Calculations with PBE in Quantum ESPRESSO were used to determine at which biaxial strain in the (0001) plane the minimum direct gap of TlPt2S3 (P-3m1) came to 0.945 eV, within 0.008 eV. The calculations were restricted to the settings -1.5, -0.75, 0, +0.75 and +1.5 %, and no other values were accessible.

The first run, at -1.5 %, gave 1.100 eV. At the outermost setting the value was too high. This left the settings on one side only, and of these 0 % was taken next. It gave 1.022 eV. A straight line through the last two runs reached the target at about +1.48 %. The nearest available setting was +1.5 %, which gave 0.943 eV. The search was therefore finished, having reached 0.945 eV within the tolerance.